Question: which of 12 crystals that contain tellurium has a minimum direct gap of 0.360 eV, within 0.050 eV? Minimum direct gap was calculated one candidate at a time with WC in GPAW. Before these calculations, all crystal structures were relaxed with PBE. Candidates with their known mean atomic mass:

```
candidate,structure,mean atomic mass (u)
Pb2TeSe,R-3m,155
Ge2Bi2Te4S,Cm,123
Hg3PbTe2Se2,Pm,153
KBiTe2,R-3m,126
BiSbTe2Se,Cm,133
Tl6TeO6,R-3,112
In2CdTe4,I-4,122
NaBiTeSe,R3m,110
NaLaTeSe,R3m,92
Mg3Cd3Te5Se,P3m1,94
NaSbTeSe,R3m,88
Tl2CdSnTe4,I-42m,144
```

Among crystals that contain tellurium, a higher mean atomic mass has mostly gone with a smaller minimum direct gap in earlier results, so the search uses that. Starting with NaSbTeSe, the minimum direct gap comes out as 1.133 eV. Too high, so next a crystal with a higher mean atomic mass: In2CdTe4 (122 u), which gives 0.759 eV. Since the value is too high, a higher mean atomic mass is needed. BiSbTe2Se, with 133 u, gives 0.331 eV. This crystal meets the target within the tolerance. Total: three runs.